Using rigid-ion Morse in LAMMPS, we looked for the strain along [001] under uniaxial stress at which the uniaxial stress of Si2GeO6 (C2) equals 0.815 GPa to within 0.100 GPa. Because runs can only be done at -1.6, -0.8, +0.8 and +1.6 %, the question has to be settled at one of these settings.

Starting from −1.6 %, the result is −1.240 GPa. Our current value is too low. Physics points the way here: more stretching needs more tensile stress. Following that, we moved to −0.8 % and obtained −0.604 GPa. From a straight line through the previous two points, the target should lie at roughly +0.98 %. Running at the nearest setting, +0.8 %, gives 0.607 GPa. That moved in the right direction without reaching the target, so we continue to +1.6 % and get 1.166 GPa. Between the neighbouring settings +0.8 % and +1.6 % the result passes the target of 0.815 GPa, yet neither of them lands within the tolerance. The closest we can get is +0.8 %, which gives 0.607 GPa. A linear estimate between the two places the target at about +1.10 %.